### Finding a wanted band gap among crystals that contain aluminium

Using GPAW with PBE+D3, we go through 11 crystals that contain aluminium, one at a time, to find a band gap of 1.56 eV within 0.08 eV. We took structures that had already been relaxed with PBEsol.

For every candidate, the mean atomic mass is already known and listed here.

| candidate | mean atomic mass (u) |
|---|---|
| Al4AsP3 (Cm) | 34.5 |
| AlGaIn2As2P2 (C2) | 67.3 |
| Zn3Al2Ge3N8 (Cmm2) | 36.3 |
| Al2BiP (R3m) | 73.5 |
| Al3PN2 (Cmc2_1) | 23.3 |
| AlGa3InAs5 (Imm2) | 72.6 |
| CeAlSi (I4_1md) | 65.1 |
| AlInAsP (I2_12_12_1) | 61.9 |
| AlP (wurtzite) | 29.0 |
| SrAl4 (I4/mmm) | 39.1 |
| Al2GaInSe6 (R3) | 71.2 |

For crystals that contain aluminium, earlier results suggest a simple guide: a higher mean atomic mass usually comes with a smaller band gap.

The search begins with Zn3Al2Ge3N8, which gives 0.00 eV.

The value falls short, so we look for a lower mean atomic mass. Al3PN2 has 23.3 u and gives 2.49 eV.

Drawing a straight line through the two latest results suggests a mean atomic mass of about 28.2 u. The closest remaining candidate is AlP (29.0 u), which gives 1.99 eV.

A linear estimate from the last two results points to a mean atomic mass near 33.9 u. Among those left, Al4AsP3 is closest with 34.5 u, and its result is 1.46 eV.

This search ends without a hit. The guiding rule, together with the four runs made, suggests a mean atomic mass somewhere from 29.0 u to 34.5 u, yet every candidate left to try sits outside that range. The nearest value came from Al4AsP3, at 1.46 eV.